On the pressure at which TaSiC2 (P6_3mc) attains a set change in volume per atom

At which pressure does the change in volume per atom of TaSiC2 (P6_3mc) come to −5.20 %, within 0.20 %? Calculations with PBE, run in the unnamed code, are used to answer this. Calculations are possible at 3, 6, 9 and 12 GPa and at no other setting.

The first run is made at 3 GPa. Result: −1.46 %. An extreme setting was used first and produced a result above the target. Only one side of the range is left to search. 6 GPa gave −2.82 %. A straight line through the two latest results meets the target at about 11.2 GPa. The setting 12 GPa is taken as nearest and gives −5.29 %. The target is reached within the tolerance, and the search is stopped.